The minimum direct gap of MoSe2 (R3m) depends on the strain along [1-100] under uniaxial stress. We look for the setting that gives 1.996 eV, within 0.004 eV. Each run uses DD-RSH-CAM in VASP 6.6.1. The crystal structures come from an earlier relaxation with HSE06+D3. We restrict the search to the settings we can compute, which are 0, +0.5, +1 and +1.5 %.

Run one uses 0 % and yields 2.027 eV.
The first run used a setting at one end of the range and gave a value that is too high. Only settings on one side remain. The next run therefore uses +1 %, which gives 1.970 eV.
We draw a straight line through the last two results. It hits the target near +0.54 %. We run at +0.5 %, the closest setting, and get 1.996 eV.
This lies within the tolerance of the target, so the search ends.